Crystals that contain barium: selection by maximum zone-centre phonon frequency without LO shift

For 13 crystals that contain barium, the question is which one reaches a maximum zone-centre phonon frequency without LO shift of 1108 cm⁻¹ within 30 cm⁻¹. One candidate after another is calculated with PBE, using GPAW.

The table below gives the mean atomic mass of each candidate, which is available in advance.

| candidate | mean atomic mass (u) |
|---|---|
| BaScGeH (P-6m2) | 64.0 |
| Ba2Ta2O7 (Fd-3m) | 68.1 |
| Ba2ZrTiO6 (Fm-3m) | 51.0 |
| Ba2ZnSeO6 (Fm-3m) | 51.5 |
| Ba2ZrNbO6 (Fm-3m) | 55.5 |
| BaCd2SeC (P3m1) | 90.6 |
| Ba6SiGeI4 (Fdd2) | 119.4 |
| BaS2 (I4/mmm) | 67.2 |
| BaSrGa4 (Pmmm) | 84.0 |
| BaB6 (Pm-3m) | 28.9 |
| Ba4TeSe3 (Pm-3m) | 114.2 |
| BaI2 (Pnma) | 130.4 |
| BaSb2 (Pa-3) | 127.0 |

Previous results show a trend within crystals that contain barium: a higher mean atomic mass mostly goes with a lower maximum zone-centre phonon frequency without LO shift. The search uses this to choose.

1. As a starting point, BaSrGa4 is calculated, giving a maximum zone-centre phonon frequency without LO shift of 209 cm⁻¹.
2. A lower mean atomic mass is needed after this low result, and BaB6, at 28.9 u, is calculated next, giving 1100 cm⁻¹.

That crystal meets the target of 1108 cm⁻¹, and the search stops here.